Looking among 14 crystals of space group Pmn2_1 for a mean nearest-neighbour distance of 2.433 Å within 0.030 Å. Mean nearest-neighbour distance is calculated for one candidate at a time, with PET-OMat-S in UPET. Known mean atomic mass of the candidates:

| candidate | mean atomic mass (u) |
|---|---|
| NbVO5 | 32 |
| CoAsS | 55 |
| Pt2GePb | 167 |
| PdIrSi2 | 89 |
| SiGeO4 | 27 |
| CuAgAs2Te2 | 96 |
| TiAlPdAs | 64 |
| InCoCuSb | 90 |
| AlInAsP | 62 |
| ScNbSn2 | 94 |
| Cu3AsS4 | 49 |
| Co2SeC | 52 |
| TiAl2Pt | 74 |
| GaAlSb2 | 85 |

For crystals of space group Pmn2_1, earlier results link a higher mean atomic mass mostly to a larger mean nearest-neighbour distance, which guides the next choice. The first candidate, GaAlSb2, gives 2.691 Å. The result is too high, so CoAsS follows, its mean atomic mass lower at 55 u. Result 2.279 Å. By a straight line through the last two points, the target lies near 66 u in mean atomic mass. TiAlPdAs (64 u) is nearest and gives 2.545 Å. Linear estimate from the last two results: mean atomic mass about 60 u. Closest remaining is AlInAsP, at 62 u, giving 2.449 Å. This crystal lies within tolerance of the target, and the search is complete.